Screening crystals of four elements for a given minimum direct gap

This brief looks among 13 crystals of four elements for one with a minimum direct gap of 1.75 eV, with a tolerance of 0.10 eV. Runs use HSEsol in the unnamed code, one candidate at a time. The crystal structures were relaxed beforehand with r2SCAN.

Each candidate's mean atomic mass is known in advance. The table gives it.

```
candidate   structure  mean atomic mass (u)
LaMnAsO        P4/nmm                  71.2
AlGaBN3          P3m1                  24.9
KZr2BiO6        Fm-3m                  52.7
LaMnBiO        P4/nmm                 104.7
Zr3SnPb2O9      P-3m1                  63.4
Cu2GeTeS2        Imm2                  65.2
AlGaIn4As6         Cm                  83.8
SrTiAl2O6       I-42m                  28.5
Ca2ZrHfO6       Fm-3m                  44.6
LaMnPO         P4/nmm                  60.2
LaMnSbO        P4/nmm                  82.9
Ti2AlCuO6          R3                  28.2
SrZrAl2O6       I-42m                  32.9
```

I rely on a trend from earlier results for crystals of four elements: those whose mean atomic mass is higher mostly have a minimum direct gap that is smaller.

I start with KZr2BiO6, which gives 1.91 eV.

Too high. I pick LaMnPO, with a higher mean atomic mass of 60.2 u, and get 1.83 eV.

That puts it within the tolerance of the target, so this is the crystal sought, found after two runs.